Searching crystals of two elements for a given band gap

The aim is to find, among 15 crystals of two elements, one with a band gap of 2.60 eV (tolerance 0.20 eV). Each candidate is calculated in turn with AM05 in ABINIT. The input structures are PBEsol-relaxed.

Mean atomic mass is available for all candidates beforehand:

```
candidate            mean atomic mass (u)
Na2S (antifluorite)                  26.0
Ti2O3 (R-3c)                         28.7
InPd3 (I4/mmm)                      108.5
PtSi (CsCl type)                    111.6
HfO2 (P4_2/nmc)                      70.2
Al2O3 (I4/mmm)                       20.4
CuRh (WC type)                       83.2
SiO2 (P3_121)                        20.0
TiO2 (P4_2/mnm)                      26.6
HfCl2 (fluorite)                     83.1
CaSe (rock salt)                     59.5
FeCo (CsCl type)                     57.4
CoRh (WC type)                       80.9
CaH2 (rutile)                        14.0
InP (zinc blende)                    72.9
```

Earlier results for crystals of two elements show that those with a higher mean atomic mass mostly have a smaller band gap. That guides the choice here.

The first run, for Ti2O3, gives 0.00 eV. Too low, so next a crystal with a lower mean atomic mass: CaH2 (14.0 u), which gives 2.63 eV. That is close enough to 2.60 eV to be within the tolerance, so this crystal is the one sought.